Formation energy screening across crystals that contain lanthanum

The task is to find which of 11 crystals that contain lanthanum has a formation energy of -1.1341 eV/atom, within 0.1000 eV/atom. Single-candidate runs with r2SCAN in GPAW are used.

The mean nearest-neighbour distance of each candidate, known from earlier calculations, is listed below.

| candidate | mean nearest-neighbour distance (Å) |
|---|---|
| NaLaCo4O8 (F-43m) | 1.9761 |
| LaPt2 (cubic Laves) | 2.9299 |
| Li3La (Cu3Au type) | 3.4130 |
| LaPt2B2C (I4/mmm) | 1.9621 |
| LaAu2 (P6/mmm) | 2.9456 |
| LaLuRu6Si4 (P6/mmm) | 2.5465 |
| LaBi3 (Cu3Au type) | 3.5425 |
| LaAgO3 (cubic perovskite) | 2.2003 |
| Ca2LaPC (P4mm) | 2.4874 |
| La2Ti2O7 (Fd-3m) | 2.0668 |
| KLaNb2O6 (I-42m) | 2.1527 |

For crystals that contain lanthanum, earlier results indicate that the formation energy is mostly higher when the mean nearest-neighbour distance is larger. This is used to select candidates.

The search begins with LaAu2, for which the calculated formation energy is -0.8892 eV/atom.

This is too high, so a crystal with a smaller mean nearest-neighbour distance is next: LaPt2, with a mean nearest-neighbour distance of 2.9299 Å. It gives -1.1450 eV/atom.

With a deviation from -1.1341 eV/atom inside the tolerance, this crystal is the one sought.